# Band gap as a selection criterion for crystals of space group Cm

This section describes a search among 10 crystals of space group Cm for one whose band gap equals 0.47 eV, within 0.10 eV. Each candidate is calculated individually with PBEsol in Quantum ESPRESSO. Prior to these calculations, all structures were relaxed with PBE.

Each candidate is listed below together with its mean atomic mass, which is already known.

\begin{tabular}{lr}
\hline
candidate & mean atomic mass (u) \\
\hline
SrZr2PbO6 & 57.3 \\
HfTi3O8 & 37.5 \\
Al6SbAs4P & 51.2 \\
Cs4Sb3P3 & 99.0 \\
CuAgGeTe3 & 104.5 \\
Al4GaInN6 & 31.4 \\
K4P3Br3 & 48.9 \\
AlInO3 & 38.0 \\
Zn6CdHgSe8 & 83.6 \\
TaNbSbPS2 & 81.8 \\
\hline
\end{tabular}

Previous calculations on crystals of space group Cm show a tendency for the band gap to be smaller when the mean atomic mass is higher. This tendency informs the choice of the next candidate.

The search begins with CuAgGeTe3. Its band gap is calculated to be 0.00 eV. Being below the target, this result points to a crystal with a lower mean atomic mass. Cs4Sb3P3, whose mean atomic mass is 99.0 u, gives 0.47 eV. This is the crystal that was sought, and the search concludes here.